HSE06@PBE calculations in GPAW 26.7.0 are used to find at which biaxial strain in the (001) plane the band gap of BaSnO3 (cubic perovskite) equals 1.877 eV, within 0.020 eV. Before these calculations, all structures were relaxed with PBE. Calculations can be carried out only at the following settings: -0.5, 0, +0.5 and +1 %.

The search starts at 0 %, which gives 2.020 eV. To find the direction, a second run is made at +1 %, because the first value is too high. The result is 1.837 eV. The results at 0 % and +1 % lie on either side of the target. A run at +0.5 %, between them, gives 1.928 eV. None of the available settings gives a result within the tolerance. The target of 1.877 eV falls between the results of the neighbouring settings +0.5 % and +1 %. +1 % is the closer of the two, with 1.837 eV, and a straight line between both results meets the target at about +0.78 %.